## Lattice parameter a of TiTaNb2Ru4 (Amm2) as a function of pressure

At which pressure does the lattice parameter a of TiTaNb2Ru4 (Amm2) reach 4.279 Å, within 0.002 Å? We answer this with PBEsol calculations in VASP 6.6.1. Runs are only possible at the settings 0, 2, 4 and 6 GPa.

At 0 GPa, the calculation gives 4.301 Å. The current result is too high, and pressure usually shortens the lattice parameters. The search therefore moves to 2 GPa and obtains 4.290 Å.

From a linear estimate the target lies at about 4.0 GPa. Running at the nearest setting, 4 GPa, yields 4.279 Å. That is close enough to the target of 4.279 Å, and no further runs are needed.

The following table gives every run from this page in the order it was made.

```
pressure (GPa)  a (Å)
0               4.301
2               4.290
4               4.279
```